Question: which biaxial strain in the (010) plane gives ScNbO4 (Cmmm) a volume per atom of 11.6 Å³, to within 0.1 Å³? Runs with GPAW at the PBE level settle it. The calculations are limited to -2.4, -1.2, 0, +1.2 and +2.4 %.

At 0 %, the starting value is 12.1 Å³.
The value so far is too high. Since stretching a crystal usually gives it more volume, the next setting is -1.2 %, which gives 11.8 Å³.
A straight line through the last two runs reaches the target near -2.0 %. The nearest available setting, -2.4 %, gives 11.6 Å³.
That is within tolerance, so no further run is needed. The search took three runs.